# Finding the pressure that gives Hf2CoNi2Si4 (Imm2) the volume per atom I want

The aim is to locate the pressure for which the volume per atom of Hf2CoNi2Si4 (Imm2) comes to 14.929 Å³ within 0.090 Å³, using PBE in VASP. Only 0, 2.5, 5 and 10 GPa are available as settings for the runs.

The first run, at 0 GPa, gives 15.575 Å³. At this point the result is too high. We know that pressure lowers the volume per atom, so the search moves to 2.5 GPa, and that run gives 15.263 Å³. Drawing a straight line through the two most recent points puts the target near 5.2 GPa, so the next run is at 5 GPa, the closest setting available, and it yields 14.981 Å³. The result is within the tolerance, which ends the search after three runs.